I wanted to find the strain along [0001] under uniaxial stress at which Co3Si (P6_3/mmc) has a volume per atom of 10.042 Å³ (tolerance 0.009 Å³), so I ran the unnamed code with HSE06 at several settings. Runs are possible only at 0, +1, +2 and +3 %.

At 0 %, the first result was 9.980 Å³.

The value so far was too low. Since stretching a crystal usually gives it more volume, I knew which side to go to, and the next run at +2 % gave 10.096 Å³.

A linear estimate from the two latest runs gives about +1.1 %. The nearest available setting is +1 %, and there the result was 10.037 Å³.

That falls within the tolerance, so I did not need further runs. It took three runs in all.

Below are all the runs I just described, in the order I made them.

| strain (%) | volume per atom (Å³) |
|---|---|
| 0 | 9.980 |
| 2 | 10.096 |
| 1 | 10.037 |